## The ionisation energy of sheets that contain hafnium and a search for a target value

The task: among 12 sheets that contain hafnium, find one whose ionisation energy is 6.219 eV, within 0.040 eV. We run HSE06@PBE in GPAW for one crystal at a time. Before these calculations, the structures had been relaxed with PBE+D3(BJ).

Here is the band gap of each candidate, as found in earlier calculations.

| candidate | form | band gap (eV) |
|---|---|---|
| HfSe2 | 2 layers | 1.203 |
| HfS2 | turned 180°, S over S | 1.973 |
| ZrHf2Se3S3 | 2 layers | 1.421 |
| HfPtS4 | 3 layers | 1.498 |
| ZrHf2Se6 | 3 layers | 1.091 |
| Hf2Se3S | 2 layers | 1.324 |
| ZrHf3Se4S4 | single layer | 1.539 |
| Hf4PtSe2S8 | single layer | 1.607 |
| HfPt2Se6 | single layer | 1.226 |
| Hf3SeS5 | single layer | 1.835 |
| Hf2SnS6 | 2 layers | 1.926 |
| HfSn2SeS5 | single layer | 1.399 |

Earlier results for sheets that contain hafnium show that those with a larger band gap mostly have a higher ionisation energy. We use this to guide the choice. We begin with HfS2 and get 6.874 eV. That is too high. So next we pick a crystal with a smaller band gap: Hf4PtSe2S8, at 1.607 eV. It gives 6.320 eV. A linear estimate through the last two points gives a band gap of about 1.540 eV. Among the remaining crystals, ZrHf3Se4S4 is nearest (1.539 eV). We get 6.197 eV. This is the crystal we were looking for.